Target: a Debye temperature of 523.1 K, within 20.0 K, among 14 crystals that contain scandium. Method: PET-OMAD-S in UPET 0.3.1, one candidate per run. The following values of mean nearest-neighbour distance come from earlier calculations on the candidates.

```
candidate      structure  mean nearest-neighbour distance (Å)
YScIn2N4            R-3m                                2.317
YSc2AlN4              Pm                                2.032
Sc3GaSi            Pm-3m                                2.659
Sc3GaO             Pm-3m                                2.328
Sc4SN3             Pm-3m                                2.326
YSc3GaInN6            Cm                                2.195
YSc2AlN4          I4/mmm                                2.140
Sc3Ga2InN6          C2/m                                2.169
YScInN3             I4mm                                2.257
Sc3Au2Pt           P-3m1                                2.835
ScNiSb      half-Heusler                                2.614
Y3Sc4N7             C2/m                                2.274
MgScAg2          Heusler                                2.881
Sc2Ga2InN5          C2/m                                2.152
```

A guide for the search comes from earlier results for crystals that contain scandium. Within this group, a larger mean nearest-neighbour distance mostly goes with a lower Debye temperature.

Starting with YScInN3, the calculated Debye temperature is 575.2 K. The result lies above the target, which points to a larger mean nearest-neighbour distance. The next candidate is Sc3GaO, with 2.328 Å, and it gives 488.4 K. Joining the last two results by a straight line gives a mean nearest-neighbour distance of roughly 2.300 Å for the target. The nearest candidate left is YScIn2N4 (2.317 Å), and it gives 512.1 K. That is within the tolerance, so this is the crystal the search was meant to find.